Here we search for the pressure that gives KNaAl2Ge2 (P4mm) a density of 3.60 g/cm³, with a tolerance of 0.03 g/cm³, by running r2SCAN calculations in GPAW. Runs are available at 0, 2, 4, 6 and 8 GPa and at no other settings.

Our starting point is 0 GPa, which gives 3.04 g/cm³.

It helps to recall that pressure raises the density. With the value too low, this points us toward 2 GPa, which gives 3.23 g/cm³.

A linear estimate from the last two runs points to about 5.9 GPa. The nearest setting available is 6 GPa, and there the result is 3.50 g/cm³.

The straight line through our last two points crosses the target near 7.5 GPa. Running at 8 GPa, the closest setting, gives 3.60 g/cm³.

At 8 GPa we get 3.60 g/cm³, which meets the target. The search needed four runs.